# Identification of a crystal of prescribed band gap among crystals that contain oxygen

Among 11 crystals that contain oxygen, the one with a band gap of 2.214 eV, within 0.100 eV, was sought. The band gap was calculated for one candidate at a time with PBEsol+D3 in GPAW. Before the present calculations, all structures had been relaxed using PBEsol.

For all candidates, the mean atomic mass is known in advance, as listed below.

```
candidate  structure  mean atomic mass (u)
La2SO2         P-3m1                    68
InCuO           Cmme                    65
Mg3ZnS2O2       Cmmm                    29
Mg2ZnCdO4         Pm                    36
CdSO4         Pmn2_1                    35
ZnSiO3           R32                    28
Mg2ZnO3         C2/m                    27
Zn3SnO4         P3m1                    47
GaAgSeO           Pm                    68
Cd2SiO4         Pbam                    45
Cd2SnO4         Pbam                    58
```

Earlier results for crystals that contain oxygen show that those with a higher mean atomic mass mostly have a smaller band gap. This relation was used to guide the choice of candidates.

The calculation for Zn3SnO4, taken first, gave 0.000 eV.

Too low a result led to the choice of a crystal with a lower mean atomic mass, namely Mg2ZnO3 (27 u), which yielded 2.726 eV.

By a linear estimate from the two latest results, the target corresponds to a mean atomic mass of about 31 u. The closest remaining candidate, Mg3ZnS2O2 at 29 u, yielded 2.169 eV.

With this, the sought crystal was found after three runs in total.